Searching crystals of space group Cmcm for a wanted maximum atomic spin moment

Which of 12 crystals of space group Cmcm has a maximum atomic spin moment of 6.8 μB, within 0.1 μB? We calculate the maximum atomic spin moment with PBE+U in VASP 6.6.1, one candidate at a time.

Earlier calculations provide the following values of the volume per atom for the candidates.

| candidate | volume per atom (Å³) |
|---|---|
| VCoCuO4 | 11.40 |
| LiVMnO4 | 11.83 |
| NbFeO3F2 | 13.61 |
| EuSi2Ge4 | 21.59 |
| RbK2Mn2O4 | 19.16 |
| ZrCr2O5 | 12.47 |
| NaVFeF7 | 12.85 |
| CaMgV2O6 | 10.86 |
| BaMn2Ge2O7 | 16.58 |
| NaVCoO4 | 12.39 |
| HfCo2O5 | 12.24 |
| Ni2SbAsO6 | 13.12 |

To choose among the candidates, the search uses what earlier results show for crystals of space group Cmcm, namely that a larger volume per atom mostly comes with a larger maximum atomic spin moment. We begin with NaVCoO4 and obtain 2.7 μB. This is too low, so the next candidate has a larger volume per atom: EuSi2Ge4, with 21.59 Å³. It gives 6.8 μB. So the search ends here, with the crystal it looks for.